# Screening of crystals of three elements for a target effective hole mass

Among 11 crystals of three elements, a crystal with an effective hole mass of 0.6 mₑ within 0.1 mₑ is sought. The effective hole mass is calculated for one candidate at a time, with rSCAN in VASP 6.6.1. The geometries used here were obtained from an earlier relaxation with PBEsol. Earlier calculations give the minimum direct gap of every candidate, as listed in the following table.

| candidate | minimum direct gap (eV) |
|---|---|
| Al2Ga3As5 (Imm2) | 1.5 |
| ZnGeN2 (R-3m) | 1.5 |
| Sc2SO2 (P6_3/mmc) | 3.1 |
| Al5As2P3 (Imm2) | 1.8 |
| CsAg2Br3 (Cmcm) | 2.6 |
| Hf3Ge3N8 (P-6) | 2.1 |
| HfSnO4 (Cmmm) | 3.0 |
| Cu2ICl (P3m1) | 0.9 |
| SiSn3O8 (Immm) | 2.1 |
| LiAgS (Cmcm) | 2.6 |
| CaPbS2 (R-3m) | 2.1 |

Earlier results for crystals of three elements show that those with a larger minimum direct gap mostly have a larger effective hole mass. For crystals of three elements, this is used to guide the choice. The search starts with Hf3Ge3N8, which gives 1.4 mₑ. As the last value lies above the target, Cu2ICl, with a smaller minimum direct gap of 0.9 eV, follows. It yields 0.6 mₑ. The crystal sought is thereby found, and no further candidates are examined.